Using r2SCAN in VASP, we searched for the pressure at which the lattice parameter c of ScAlBi2O6 (P4/mmm) came to 7.546 Å, within 0.009 Å. Calculations could be done only for the settings 0, 4, 8 and 16 GPa, and no values between or beyond these were available.

The first run, at 0 GPa, gave 7.721 Å. At this point the value was too high. From physics, pressure usually shortens the lattice parameters. Following this, 4 GPa was run next and gave 7.670 Å. A straight line through the last two runs reached the target at about 13.7 GPa. The nearest available setting was 16 GPa, which gave 7.540 Å. This result was close enough to the target of 7.546 Å, and the search was stopped after three runs.